Search among crystals of three elements for a target formation energy

The question was which of 12 crystals of three elements has a formation energy of -0.8552 eV/atom, within 0.0900 eV/atom. We calculated the formation energy for one candidate at a time with AM05 in SIESTA.

The table below lists the mean nearest-neighbour distance of each candidate, taken from earlier calculations.

```
candidate  structure  mean nearest-neighbour distance (Å)
Mn3FeF8         P2/m                                 2.06
Cd2SbCl         R-3m                                 2.94
In2Cu3Ag3       Pmm2                                 2.75
ZrAlAg          Imma                                 2.80
HfTa3C4        Pm-3m                                 2.24
Al5AsP4          R3m                                 2.39
Ba3Ti2O7        Fmm2                                 2.13
NaCu2Br3        Cmcm                                 2.62
CdSn3O4         P3m1                                 2.22
InAlSb2           Cm                                 2.84
SiGe4Sn5         R3m                                 2.61
InAgSn2         C2/m                                 3.01
```

We used a trend from earlier results for crystals of three elements: those with a larger mean nearest-neighbour distance mostly have a higher formation energy. First calculated was Ba3Ti2O7, with a formation energy of -3.1823 eV/atom. The result fell short of the target, so we went to InAlSb2, whose mean nearest-neighbour distance of 2.84 Å is larger. It gave 0.0402 eV/atom. Joining the last two results by a straight line gave a mean nearest-neighbour distance of about 2.64 Å. We took NaCu2Br3, the nearest remaining candidate at 2.62 Å, and got -0.6654 eV/atom. The last two results, on a straight line, pointed to a mean nearest-neighbour distance of about 2.56 Å. Among those left, SiGe4Sn5 (2.61 Å) was nearest. Its result was 0.1126 eV/atom. The result of SiGe4Sn5 moved away from the target despite its mean nearest-neighbour distance, so the rule of thumb did not hold here. We continued. Since the result was too high, we chose HfTa3C4, with a smaller mean nearest-neighbour distance (2.24 Å). Its result was -0.7949 eV/atom. This crystal met -0.8552 eV/atom, which ended the search after five runs.